At which strain along [0001] under uniaxial stress does the volume per atom of BN (wurtzite) come to 6.05 Å³, within 0.01 Å³? This was determined from r2SCAN calculations in the unnamed plane-wave code. Within this study, runs can be made at 0, +1, +2 and +3 % and at no other setting.

We started at 0 %, which gives 5.90 Å³. At this stage the result was too low. It is known that stretching a crystal usually gives it more volume, so +1 % was chosen next, giving 5.95 Å³. The linear estimate from the last two runs is about +3.0 %. Choosing the nearest setting, +3 %, gives 6.05 Å³. No further settings were tried, as this value falls within the tolerance. The search thus required three runs.